Calculations in GPAW with PW91 give the minimum direct gap of one candidate at a time. The search covers 13 crystals that contain arsenic. The target is 1.1 eV, within 0.1 eV. Before these calculations, the crystal structures had been relaxed with another method, PBEsol.

Each candidate comes with a known mean atomic mass:

```
candidate	structure	mean atomic mass (u)
Al2GaAsP2	P3m1	43.4
GaInAsP	P3m1	72.6
Al2GaAs3	P3m1	58.1
Ga3AsP2	P3m1	57.7
Al4SbAsP2	Pmm2	45.8
Y2AsPO8	I-4m2	34.3
Na4Mn4As3P	P4mm	47.3
Ga4SbAsP2	Pmm2	67.2
Al2SbAs	C222	62.7
GaInAsP	Pm	72.6
GaInAsP	Cm	72.6
NbAsO4	Cmmm	38.6
Mg4CdHgAs4	Pm	71.0
```

The choice is guided by earlier results. In crystals that contain arsenic, a higher mean atomic mass mostly comes with a smaller minimum direct gap.

1. The first candidate is Mg4CdHgAs4. Its minimum direct gap comes out at 0.2 eV.
2. Below target, so the search turns to a lower mean atomic mass. Al2GaAs3 has 58.1 u and gives 1.1 eV.

That is close enough to 1.1 eV. The search ends after two runs.